To find the biaxial strain in the (001) plane that gives TaC (rock salt) an electron–phonon coupling constant of 0.829 within 0.010, I ran a series of PBEsol calculations with the unnamed code. Only a fixed set of settings could be run, namely -0.8, 0, +0.8 and +1.6 %.

I began at 0 %, which gave 0.760. As the result was below the target and its direction of change was not yet known, I tried -0.8 % next and obtained 0.736. A linear estimate from the last two results puts the target near +2.30 %. I used the closest available setting, +1.6 %, which gave 0.872. From a straight line through the previous two runs, I estimated about +0.84 %. The nearest setting available was +0.8 %, where the value came out as 0.804. This search found no suitable setting. For the neighbouring settings +0.8 % and +1.6 %, the results lie on either side of 0.829, each outside the tolerance. I take +0.8 %, at 0.804, as the closest, and linear interpolation suggests about +1.09 %.

I list the runs here in the order in which they were performed.

```
strain (%)	electron–phonon coupling λ
0	0.760
-0.8	0.736
1.6	0.872
0.8	0.804
```